The question is which pressure gives LaN (rock salt) a density of 7.48 g/cm³, allowing 0.02 g/cm³. It is settled by LDA calculations in CP2K. Calculations are available only at the following settings: 0, 3, 6 and 9 GPa.

The first run, at 0 GPa, gives 7.06 g/cm³. So far the result is too low, and pressure raises the density. The search therefore moves to 3 GPa, which gives 7.20 g/cm³.

A straight line through the last two runs reaches the target at about 9.0 GPa. The nearest available setting is 9 GPa, which gives 7.49 g/cm³. Here the result is close enough to 7.48 g/cm³ to fall within the tolerance, which ends the search.